The aim is to find the pressure at which Ta2InBiSe8 (P2) has a lattice parameter c of 6.436 Å (within 0.004 Å), using PBE+D3(BJ) calculations carried out with VASP 6.6.1. Only the settings 0, 0.5, 1, 1.5 and 2 GPa were accessible in the calculations.

The search begins at 2 GPa, where the result is 6.383 Å.

Given that pressure usually shortens the lattice parameters, and that the value so far is too low, the next setting is 1.5 GPa. It gives 6.400 Å.

A linear estimate from the last two points puts the target near 0.44 GPa, so the next run is at 0.5 GPa, the closest available setting. It yields 6.436 Å.

Since this is within the tolerance, no further runs are needed, and the search is complete after three runs.